**Picking out a crystal of wanted lattice parameter a from crystals with the zinc-blende structure**

Which of 12 crystals with the zinc-blende structure has a lattice parameter a of 4.9895 Å, within 0.0600 Å? We calculate the lattice parameter a one candidate at a time with PBE in GPAW.

The candidates and their known mean atomic masses are as follows.

```
candidate  mean atomic mass (u)
PdO                       61.21
BeS                       20.54
NiO                       37.35
ZnSe                      72.18
HgSe                     139.78
MnSi                      41.51
NbC                       52.46
RbF                       52.23
CdSe                      95.69
FeS                       43.95
RuSi                      64.58
CoSi                      43.51
```

For crystals with the zinc-blende structure, earlier results mostly pair a higher mean atomic mass with a larger lattice parameter a. Candidates are picked with this in mind. A first run on RbF yields 6.2873 Å. Too high. Moving to a lower mean atomic mass, we try BeS (20.54 u) and get 4.8867 Å. The value lies below the target. Next is NiO, whose mean atomic mass of 37.35 u is higher, and it gives 4.4827 Å. With NiO, the value moved away from the target despite the rule of thumb. Since mean atomic mass does not settle it alone, the search continues. With the result too low, we turn to FeS, which has a higher mean atomic mass (43.95 u). Result: 4.9711 Å. The search is therefore over: this crystal meets 4.9895 Å.